I wanted to find which of 11 crystals of space group R-3m has a band gap of 2.00 eV, within 0.20 eV, calculating the band gap for one candidate at a time with PBEsol+D3(BJ) in SIESTA.

Earlier calculations provide the volume per atom for all candidates. I list them here.

```
candidate  volume per atom (Å³)
Ca3As2O8                  12.25
BaMgC2O6                  11.86
Bi2Te3                    32.55
Mg2SeS                    18.42
KBiS2                     25.88
BaCdC2O6                  13.31
MgI2                      31.76
Sr2IN                     25.14
Bi2Te2S                   29.41
KCd4P3                    22.60
LaOF                      15.38
```

Among crystals of space group R-3m, earlier results indicate that a larger volume per atom usually comes with a smaller band gap. This tells me which candidate to try. I started with Ca3As2O8 and obtained 3.72 eV. Since the value exceeds the target, I took KCd4P3, whose volume per atom is larger at 22.60 Å³. The result was 0.00 eV. The two latest results, joined by a straight line, point to a volume per atom of roughly 17.04 Å³. I chose Mg2SeS, whose volume per atom of 18.42 Å³ is closest, and got 2.00 eV. That matches the target of 2.00 eV within the tolerance, so this is the crystal I was after.